# A screen of crystals of space group P4mm for a chosen maximum zone-centre phonon frequency without LO shift

Which of 8 crystals of space group P4mm has a maximum zone-centre phonon frequency without LO shift of 295 cm⁻¹, within 20 cm⁻¹? The maximum zone-centre phonon frequency without LO shift is calculated for one candidate at a time with r2SCAN in the unnamed code. The table below lists the mean nearest-neighbour distance of the candidates, as obtained in earlier calculations.

| candidate | mean nearest-neighbour distance (Å) |
|---|---|
| ScTaMnCo | 2.622 |
| CsNbO3 | 2.113 |
| LiNbO3 | 1.922 |
| La2BiClF2 | 2.743 |
| NaNbO3 | 2.028 |
| Al3CoNiRu | 2.496 |
| KNbO3 | 2.093 |
| RbNbO3 | 2.083 |

Earlier results for crystals of space group P4mm show a tendency for the maximum zone-centre phonon frequency without LO shift to be lower when the mean nearest-neighbour distance is larger. This is used to guide the selection.

The search begins with KNbO3. Its maximum zone-centre phonon frequency without LO shift is 618 cm⁻¹. The result lies above the target. Moving to a larger mean nearest-neighbour distance, we calculate Al3CoNiRu (mean nearest-neighbour distance 2.496 Å) and find 407 cm⁻¹. A straight line through the last two results puts the target at a mean nearest-neighbour distance of about 2.710 Å. Of the crystals left, La2BiClF2 comes nearest, with 2.743 Å, and gives 277 cm⁻¹. This value agrees with the target of 295 cm⁻¹ within the tolerance, so this crystal is the one looked for.